Problem: for Al3InN4 (P3m1), which strain along [0001] under uniaxial stress brings the minimum direct gap to 2.79 eV within 0.02 eV? Each trial is an HSE06@PBE calculation in GPAW. Structures: relaxed with PBEsol before the calculations reported here. Runs are possible only at -3.6, -2.4, -1.2 and 0 %.

A first run at 0 % yields 2.58 eV.

The first run, at an end of the range, falls short, so the remaining candidates all lie on one side of it. The next, -2.4 %, yields 2.80 eV. This is within the tolerance, and the search stops here, after two runs.